### Finding the right share of S replaced by Te for a chosen mean nearest-neighbour distance in InBiS3 (R3m)

The goal is a mean nearest-neighbour distance of 2.8767 Å for InBiS3 (R3m), give or take 0.0200 Å. The question is what share of S replaced by Te gets there. We use r2SCAN+D3(BJ) calculations in VASP to find out. Runs were possible at a fixed set of settings only. These were 0, 33.3, 50, 83.3 and 100 %.

The search begins at 100 %, with a result of 2.9900 Å. A value that is too high at an end of the range leaves just one direction to go. So the search moves to 50 %. This run gives 2.7463 Å. A straight line through the last two runs hits the target at about 77 %. The nearest available setting is 83.3 %. It gives 2.8875 Å. The value is within the tolerance. No further runs are needed.